This section determines the strain along [1-100] under uniaxial stress for which LiBC (P6_3/mmc) attains a phonon-limited hole mobility at 300 K along the stress of 92 cm²/(V s), to within 2 cm²/(V s), using PBEsol calculations in Quantum ESPRESSO. For the mobility, the bands were fitted to HSE06 in VASP, and the electron–phonon couplings come from a GGA in Quantum ESPRESSO. The calculations are possible at the settings -0.5, 0, +0.5 and +1 % and at no others.

The search begins at 0 %, where the result is 107 cm²/(V s). The result so far is too high, but with only one point the direction of change is not yet known. A second run at +1 % gives 93 cm²/(V s). With this result the target of 92 cm²/(V s) is met within the tolerance, and the search ends.